## Searching crystals of space group P4/mmm for a chosen density

Using VASP with PBEsol, the density is calculated for one candidate at a time, to find which of 11 crystals of space group P4/mmm has a value of 8.15 g/cm³, within 0.30 g/cm³. The following table gives the mean atomic mass of all candidates, which is known beforehand.

```
candidate   mean atomic mass (u)
Sr2VMnO6                   37.71
Co6GeSnC2                  56.90
Al6WMo                     55.21
CaZnO2                     34.36
Al6CoPtIr4                 98.73
AlFe3Co2                   52.06
InMo3                     100.67
VCu2Ge                     62.67
NbPtMo2                   119.97
YPtSn2                    130.35
NaSc2HgTe4                102.99
```

Earlier results for crystals of space group P4/mmm show that those with a higher mean atomic mass mostly also have a higher density. This was used to guide the choice of candidates.

The first candidate is Sr2VMnO6, and its density comes out as 5.69 g/cm³. Since the result is below the target, a crystal with a higher mean atomic mass is chosen next. This is VCu2Ge, whose mean atomic mass is 62.67 u, and it gives 8.30 g/cm³. The result is within the tolerance, which means this crystal is the answer, found after two runs.